Calculations with PBEsol in VASP show at which biaxial strain in the (0001) plane the mean nearest-neighbour distance of GaInO3 (R-3) comes to 1.9795 Å, within 0.0020 Å. The available settings are -1.6, -0.8, 0, +0.8 and +1.6 %. No others can be used.

The first run, at −1.6 %, gives 1.9728 Å. A value that is too low calls for a change of setting. Since stretching a crystal usually moves its atoms apart, the change went toward −0.8 %. This gave 1.9805 Å. This matches the target within the tolerance, so the search ends after two runs.